Finding the biaxial strain in the (001) plane that gives BaSrCuP2 (Cmc2_1) a set volume per atom

The task was to find the biaxial strain in the (001) plane that brought the volume per atom of BaSrCuP2 (Cmc2_1) to 25.74 Å³, within 0.09 Å³. Calculations were done with PET-OMAD-S in UPET. The available runs covered -1, 0, +1 and +2 % and no other settings.

The first run, at 0 %, gave 25.95 Å³. So far the value had been too high. As stretching a crystal usually gives it more volume, the search continued at −1 %, where the result was 25.49 Å³. No setting met the tolerance. The target of 25.74 Å³ lay between the results for −1 % and 0 %, which are neighbouring settings, but neither was close enough. The closest was 0 %, at 25.95 Å³, and a straight line between the two results reached the target at about −0.5 %.